### Search for a given bulk modulus among crystals of space group C2 that contain oxygen

Among 13 crystals of space group C2 that contain oxygen, one is sought whose bulk modulus equals 106 GPa, to within 5 GPa. Candidates are calculated one after another with SevenNet-0, using SevenNet 0.13.0.

The table below lists the formation energy of every candidate, taken from earlier calculations.

| candidate | formation energy (eV/atom) |
|---|---|
| LaLuTa2O8 | -3.287 |
| SiGeSn2O8 | -1.805 |
| LaYNb2O8 | -3.124 |
| Ge2SnO6 | -1.579 |
| Y2TaNbO8 | -3.211 |
| LuYSi2O7 | -3.292 |
| Ti2GeO6 | -2.594 |
| Si2SnCO8 | -1.949 |
| La3YTe4O4 | -2.453 |
| SnC2O6 | -1.105 |
| SnC3O8 | -1.030 |
| Na3Li2ReO6 | -1.825 |
| YScTaNbO8 | -3.140 |

For crystals of space group C2 that contain oxygen, the bulk modulus has been found in most cases to decrease as the formation energy increases, which informs the selection of the next candidate.

Starting with Ge2SnO6, the calculated bulk modulus amounts to 29 GPa. The value lies below the target. The next candidate is therefore LaYNb2O8, with a lower formation energy of -3.124 eV/atom, and its calculation yields 109 GPa. This crystal is therefore the one sought, and the search concludes.